# A target effective electron mass among crystals that contain germanium

Question: which of 9 crystals that contain germanium has an effective electron mass of 0.337 mₑ, within 0.050 mₑ? The effective electron mass is calculated with PBE in the unnamed code, one candidate at a time.

Known band gaps of the candidates, from earlier calculations:

```
candidate	structure	band gap (eV)
Zr2SiGeO8	I-4	3.986
Ge3C5	P-43m	1.112
Mg2ZnGeO4	R3m	1.696
ZnCdGe2O6	R3	1.827
Ge2CO6	C222	3.205
Na4SiGeS6	Cm	2.311
Cs2RbGe3I9	P-3m1	0.621
In4Si3GeO14	R-3m	1.591
In2SiGeO7	Imma	1.348
```

Guide: among crystals that contain germanium, earlier results link a larger band gap with a larger effective electron mass in most cases.

First candidate: Ge2CO6, with 0.476 mₑ.

The result is above the target. A smaller band gap is needed, so Na4SiGeS6 (2.311 eV) comes next and gives 1.481 mₑ.

Against the rule of thumb, the result for Na4SiGeS6 lies further from the target. Band gap alone does not decide the outcome, and the search goes on. Since the value is too high, the next candidate has a smaller band gap: Cs2RbGe3I9, with 0.621 eV. Result: 0.109 mₑ.

Drawing a straight line through the last two results gives a band gap of about 0.902 eV. The closest remaining crystal is Ge3C5, at 1.112 eV, with 0.341 mₑ.

With this result the target 0.337 mₑ is met, and this crystal is the answer.